Screening sheets that contain selenium for a target minimum direct gap

In this protocol the minimum direct gap of 10 sheets that contain selenium is calculated one crystal after the other with rVV10 in the unnamed code until one of them reaches 1.03 eV within 0.04 eV. The starting point is the mean nearest-neighbour distance of the candidates, taken from earlier calculations and given in the following table.

```
candidate            form  mean nearest-neighbour distance (Å)
SnBiSbSe4        2 layers                                2.942
GeBi2Te3Se   single layer                                3.014
PtSn2Se3S3   single layer                                2.567
PbAs2Te2Se2  single layer                                2.909
Ga2TeSe      single layer                                2.548
W2Mo3Se7S3       2 layers                                2.504
Zr2Hf3SeS9   single layer                                2.579
Th2SeS5      single layer                                2.544
SbSe2            4 layers                                2.576
Hf2TiSe4S2   single layer                                2.585
```

Earlier results for sheets that contain selenium show that those with a larger mean nearest-neighbour distance mostly have a smaller minimum direct gap, and this guides the choice of the next candidate. We begin with SnBiSbSe4, and the calculation gives 0.33 eV. The result is below the target, so we continue with Hf2TiSe4S2, a candidate with a smaller mean nearest-neighbour distance (2.585 Å), and obtain 0.22 eV. The calculation for Hf2TiSe4S2 does not follow the rule of thumb and leaves the value further from the target. The mean nearest-neighbour distance is therefore not the sole factor, and the search continues. Because the last result is too low, we move to Th2SeS5, whose mean nearest-neighbour distance of 2.544 Å is smaller. The calculation yields 1.96 eV. The straight line through the last two results hits the target near 2.566 Å in mean nearest-neighbour distance. Of the crystals left, PtSn2Se3S3 is nearest, with 2.567 Å. It comes out at 1.09 eV. Because the last result is too high, we move to Zr2Hf3SeS9, whose mean nearest-neighbour distance of 2.579 Å is larger. The calculation yields 1.05 eV. That agrees with the target of 1.03 eV closely enough, so this is the crystal in question, and the search stops.